This problem asks for the biaxial strain in the (100) plane that brings the density of VSi2 (Fddd) to 4.83 g/cm³, within 0.01 g/cm³. Each run is an r2SCAN+rVV10 calculation in VASP. Runs are possible at -1.5, -1, -0.5 and 0 %, and at no intermediate or other setting.

The search begins at 0 %, where the result is 4.75 g/cm³.

The current value is too low. It is known that stretching a crystal usually lowers its density, so the search continues with −0.5 %, which yields 4.79 g/cm³.

Drawing a straight line through the last two points puts the target near −1.00 %. The next run is therefore made at −1 %, the nearest available setting, and gives 4.83 g/cm³.

The result agrees with the target of 4.83 g/cm³ within the tolerance, so the search is complete after three runs.